## Finding the strain along [1-100] under uniaxial stress that gives GaMo2C (P6_3/mmc) the wanted mean nearest-neighbour distance

At which strain along [1-100] under uniaxial stress does the mean nearest-neighbour distance of GaMo2C (P6_3/mmc) reach 2.275 Å, within 0.001 Å? I answer this question with PET-OMat-S calculations in UPET 0.3.1. I can only run the calculation at the following settings: -2.4, -1.6, -0.8 and 0 %.

I begin at 0 %, which gives 2.281 Å. My result is too high at this point. Since stretching a crystal usually moves its atoms apart, the next setting should be -0.8 %. It gives 2.275 Å. I have reached the target of 2.275 Å: -0.8 % gives 2.275 Å, and the search needed two runs.